Here the share of Ga replaced by Al serves as the setting to be tuned. The goal is a density of 5.19 g/cm³ for Ga3InSb2As2 (Pm), within 0.05 g/cm³, as calculated with PBEsol in GPAW. The available runs cover the settings 0, 33.3, 66.7 and 100 %. No other setting can be run.

The first run, at 0 %, gives 5.52 g/cm³. The first run was made at an extreme setting. Its result was too high. This left only the settings on one side as candidates. The next choice was 33.3 %, which gave 5.18 g/cm³. At 33.3 %, the value 5.18 g/cm³ lies within the tolerance. The search ends after two runs. An interpolation between the runs places the exact value of 5.19 g/cm³ at about 32.3 %.